Search over biaxial strain in the (001) plane for a prescribed c-axis Drude plasma energy in Zr2Ag (I4/mmm)

Calculations with PBEsol in Quantum ESPRESSO 7.5 were used to find the biaxial strain in the (001) plane that brings the c-axis Drude plasma energy of Zr2Ag (I4/mmm) to 4.521 eV within 0.020 eV. Calculations are available only at -0.75, 0, +0.75 and +1.5 %.

The initial calculation at +0.75 % yields 4.360 eV. Too low. With only one run, the direction is unknown, so -0.75 % was tried next. The result is 4.585 eV. A straight line through the last two runs reaches the target at about -0.32 %. The nearest available setting is 0 %, which gives 4.480 eV. Between the adjacent settings -0.75 % and 0 % the result passes the target of 4.521 eV, but at neither setting is it within the tolerance. The best available setting is 0 % (4.480 eV). Interpolating linearly gives approximately -0.29 %.